The aim is to find the pressure that brings the volume per atom of GeTe (R3m) to 25.1 Å³ with a tolerance of 0.1 Å³. Calculations are carried out at the LDA level in SIESTA. Runs are available exclusively at 0, 1.5, 3 and 6 GPa, and no intermediate settings were examined.

Starting at 0 GPa, we obtain 26.4 Å³.

The result to date is too high. It is established that pressure lowers the volume per atom, so the search continues with 3 GPa, for which a value of 25.1 Å³ is obtained. The result agrees with 25.1 Å³ to within the tolerance, so the search ends here, after two runs in total.